## Finding the biaxial strain in the (100) plane that gives K2PdCl4 (P4/mmm) a chosen volume per atom

At which biaxial strain in the (100) plane does K2PdCl4 (P4/mmm) have a volume per atom of 30.1 Å³, within 0.1 Å³? Calculations with r2SCAN in VASP 6.6.1 provide the answer. Runs exist for 0, +1.2, +2.4 and +3.6 % and for no other settings, so the question has to be answered on this grid.

The first run, at +1.2 %, gives 29.6 Å³. Our current result is too low. We know from physics that stretching a crystal usually gives it more volume. This points to +3.6 % as the next setting, and the calculation gives 30.8 Å³. A linear estimate based on the last two runs places the target at roughly +2.2 %. At +2.4 %, the closest setting we can use, the result is 30.2 Å³. With this value inside the tolerance, the search is complete after three runs.